This search looks for the biaxial strain in the (001) plane that brings the minimum optical phonon frequency of GaAlN2 (P-4m2) to 244.6 cm⁻¹, with a tolerance of 0.5 cm⁻¹, using PBE calculations run in Quantum ESPRESSO. Only the settings -2, -1, 0, +1 and +2 % were available for the runs.

At 0 %, the starting point, the result is 249.9 cm⁻¹. That result is too high. To see which direction lowers it, a second run is made at −2 %, giving 244.5 cm⁻¹.

With 244.5 cm⁻¹ at −2 %, the target of 244.6 cm⁻¹ is reached within the tolerance after two runs. For reference, interpolation between the runs gives about −1.96 % as the setting for exactly 244.6 cm⁻¹.